We now ask which of 13 crystals that contain oxygen has a density of 6.787 g/cm³, within 0.200 g/cm³, calculating the density for one candidate at a time with BLYP in VASP.

We already know the mean atomic mass of all the candidates, and it is given in the following table.

| candidate | structure | mean atomic mass (u) |
|---|---|---|
| Si2GeO6 | C222 | 24.98 |
| BaZrO3 | cubic perovskite | 55.31 |
| TiSiO4 | F-43m | 23.32 |
| BaTiO3 | cubic perovskite | 46.64 |
| YAlO3 | Cc | 32.78 |
| KHf2BiO6 | Pmm2 | 70.11 |
| Ba2MgWO6 | Fm-3m | 57.88 |
| BaSnO3 | cubic perovskite | 60.81 |
| MgZnO2 | Pm | 30.42 |
| Al3InO6 | R3 | 29.18 |
| BaSrMgWO6 | F-43m | 52.91 |
| Ba2TiSnO6 | P4/mmm | 53.72 |
| Sr2Ti2As2OF2 | I4/mmm | 52.76 |

Earlier results for crystals that contain oxygen show that those with a higher mean atomic mass mostly have a higher density, and this guides our choice among the candidates.

Beginning with TiSiO4, we find a density of 1.818 g/cm³.

Since the value is too low, the search turns to a higher mean atomic mass, choosing KHf2BiO6 (70.11 u). It gives 7.842 g/cm³.

The straight line through the two most recent results reaches the target at a mean atomic mass of about 61.92 u. Choosing the nearest remaining crystal, BaSnO3 with 60.81 u, we find 6.616 g/cm³.

With this result inside the tolerance, we have found the crystal we were looking for.